### Point defects in crystals that contain sulfur with a chosen change in volume per atom

Target: a change in volume per atom of 0.9 %, within 0.2 %. Candidates: 14 point defects in crystals that contain sulfur. Method: PET-OMat-S+D3(BJ) in UPET, one calculation at a time.

The table lists the distance to the site's neighbours of each candidate. The values come from earlier calculations.

| candidate | crystal structure | defect | mean distance to neighbours (Å) |
|---|---|---|---|
| Cd2SeS | P3m1 | 12.5% As | 2.56 |
| W2Mo2Se7S | Cm | 25% V | 2.48 |
| Hf2TiSe3S3 | P3m1 | Cl-doped, cell of 36 atoms | 2.60 |
| Hf4SeS7 | P3m1 | Cl-doped, cell of 36 atoms | 2.67 |
| CaLa2S4 | I-42d | I-doped, cell of 28 atoms | 3.21 |
| Zn3TeSeS | P3m1 | Sb-doped, cell of 24 atoms | 2.54 |
| Sn2SeS3 | P3m1 | Al-doped, cell of 24 atoms | 2.48 |
| HgS | P3_221 | Se-doped, cell of 24 atoms | 2.52 |
| HfTiSe2S2 | P3m1 | P-doped, cell of 24 atoms | 2.57 |
| HfSeS | P3m1 | P-doped, +1.5% biaxial strain in the (0001) plane, cell of 27 atoms | 2.54 |
| SnS2 | CdI2 type | Ga-doped, cell of 27 atoms | 2.51 |
| TiSnSeS3 | P3m1 | Te-doped, cell of 24 atoms | 2.79 |
| W4Te2Se3S3 | P3m1 | Cl-doped, cell of 36 atoms | 2.45 |
| AlPS4 | I222 | 25% I | 2.84 |

Among point defects in crystals that contain sulfur, earlier results link the two properties. When the distance to the site's neighbours is larger, the change in volume per atom is mostly larger. The choice follows this.

Sb-doped Zn3TeSeS is calculated first. It gives 2.1 %.

The last result is too high. So a crystal with a smaller distance to the site's neighbours is next: W2Mo2Se7S with 25% V, with 2.48 Å. It gives -0.7 %.

The last two results define a straight line. It meets the target near a distance to the site's neighbours of 2.51 Å. Closest left: Ga-doped SnS2, at 2.51 Å, giving -1.0 %.

Ga-doped SnS2 breaks the rule of thumb. Its result lies further from the target. Other factors besides the distance to the site's neighbours matter. The search continues. Since the result is too low, the next candidate has a larger distance to the site's neighbours. This is Se-doped HgS, with 2.52 Å. Its result: 0.9 %.

The tolerance is met, so this is the crystal we wanted.